Locating a target mean nearest-neighbour distance among crystals of space group I4/mcm

For a set of 11 crystals of space group I4/mcm, a candidate with a mean nearest-neighbour distance of 2.168 Å, within 0.030 Å, was sought. The calculations were performed with Quantum ESPRESSO and PBEsol, one candidate at a time.

Values of the mean atomic mass, available for all candidates beforehand, are collected below.

```
candidate  mean atomic mass (u)
SrSnO3                     50.9
AlTlF4                     51.2
GePb3O5                    86.0
MnSn2                      97.5
Zr2Al                      69.8
V5SiB2                     38.1
CuAg2                      93.1
CaSnO3                     41.4
CaFeF4                     28.7
Ti2Fe                      50.5
CaCuF4                     29.9
```

For crystals of space group I4/mcm, earlier results indicate that the mean nearest-neighbour distance is mostly larger when the mean atomic mass is higher. This relation was applied in selecting the candidates. A value of 1.970 Å was obtained for the first candidate, CaCuF4. The value being below the target, the next candidate was Ti2Fe, which has a higher mean atomic mass (50.5 u). It gave 2.488 Å. According to a linear estimate, the target corresponded to a mean atomic mass of about 37.8 u. The next candidate was V5SiB2 (38.1 u), which gave 2.167 Å. This crystal is therefore the one that was sought, and the search was ended.